# The ionisation energy across films that contain silicon and the search for a match

The question here is which of 9 films that contain silicon has an ionisation energy of 4.997 eV to within 0.100 eV. We calculate the ionisation energy candidate by candidate with PBE+D3, using SIESTA 5.4.2. Before the calculations reported here, each structure was relaxed with PBEsol.

Each candidate's band gap is already available from earlier calculations, and we list these values here.

| candidate | crystal structure | film | band gap (eV) |
|---|---|---|---|
| MgSiN2(100) | Pna2_1 | 13.2 Å | 2.3 |
| SiO2(110) | rutile | 8.9 Å | 3.4 |
| SnSiO4(100) | P-42_1m | 8.9 Å | 1.8 |
| Mg2SiSnN4(100) | I-4 | 9.4 Å | 0.2 |
| SiC(10-10) | P6_3mc | 10.7 Å, H-capped | 2.6 |
| SiGeO4(001) | P-42_1m | 5.6 Å | 2.7 |
| MgSiO3(001) | C2/c | 9.8 Å | 3.1 |
| SiGeSn(100) | Imm2 | 8.3 Å, H-capped | 0.8 |
| Si2GeN4(010) | P2_1/m | 4.4 Å | 0.7 |

In earlier results for films that contain silicon, candidates with a larger band gap mostly also had a higher ionisation energy, so we let the band gap steer the search. First in line is Si2GeN4(010). Its ionisation energy is 5.817 eV. The result exceeds the target, which points to a smaller band gap. We therefore take Mg2SiSnN4(100) (0.2 eV) and obtain 4.959 eV. This is within the tolerance of the target value, so this crystal is the one we were looking for, found after two runs.